Using PET-MAD-S 1.6 in UPET 0.3.1, we look for the strain along [0001] under uniaxial stress that brings the uniaxial stress of CdTe (P6_422) to -0.661 GPa, allowing a tolerance of 0.080 GPa. Calculations are available only at the following settings: -2, -1, +1 and +2 %.

A first calculation at -1 % gives a value of -0.370 GPa.

The current value is too high, and the physics offers a clear guide here: more stretching needs more tensile stress. Following this, the search turns to -2 %, where the value is -0.690 GPa. The value falls within the tolerance, and the search stops here, having used two runs.